## Results of the ionisation energy search over sheets that contain bromine

The question was which of 15 sheets that contain bromine has an ionisation energy of 7.373 eV, within 0.070 eV. I calculated the ionisation energy one candidate at a time with rev-vdW-DF2 in VASP. From calculations done before, the band gap of each candidate is as follows:

| candidate | form | band gap (eV) |
|---|---|---|
| AuBr | single layer | 1.817 |
| GaSBr | 2 layers | 1.369 |
| MnZnBr4 | 2 layers | 1.315 |
| WBr2O2 | 2 layers | 0.638 |
| GePbPBr | single layer | 0.765 |
| CoNiBr4 | single layer | 0.000 |
| WMoBr4O4 | single layer | 0.975 |
| Cd3Br4Cl2 | 2 layers | 3.038 |
| YBrO | single layer | 4.600 |
| CrSBr | single layer | 0.465 |
| SbBrO | single layer | 1.770 |
| CdBr2 | turned 180°, Br over Br | 2.943 |
| NbS2Br2 | single layer | 1.579 |
| NiSnBr6 | 2 layers | 1.059 |
| CrGaS2Br2 | single layer | 0.414 |

To choose, I relied on what earlier results show for sheets that contain bromine: where the band gap is larger, the ionisation energy is mostly higher too.

The first candidate was GePbPBr, and its ionisation energy came out as 5.392 eV.

Since the result was too low, I moved to a crystal with a larger band gap, YBrO (4.600 eV), and got 7.368 eV.

That puts it within the tolerance, so I stopped the search with this crystal.